Finding the pressure at which K3Sb (Fm-3m) reaches a given minimum optical phonon frequency

At which pressure does the minimum optical phonon frequency of K3Sb (Fm-3m) come to 92.9 cm⁻¹, to within 1.0 cm⁻¹? We answer this question with LDA calculations in the unnamed code. The admissible settings for a run are 0, 1, 2, 3 and 4 GPa. No other values can be treated.

We begin at 1 GPa, which yields 74.2 cm⁻¹.

This is too low. With a single run the direction is not yet known, so a second run is made at 0 GPa. It gives 65.5 cm⁻¹.

A linear estimate from the last two results places the target near 3.1 GPa. We therefore run at 3 GPa, the nearest setting available, and obtain 87.5 cm⁻¹.

A straight line through the last two runs reaches the target at about 3.7 GPa. The nearest available setting is 4 GPa, which gives 93.0 cm⁻¹.

This value is close enough to 92.9 cm⁻¹, and the search is complete after four runs.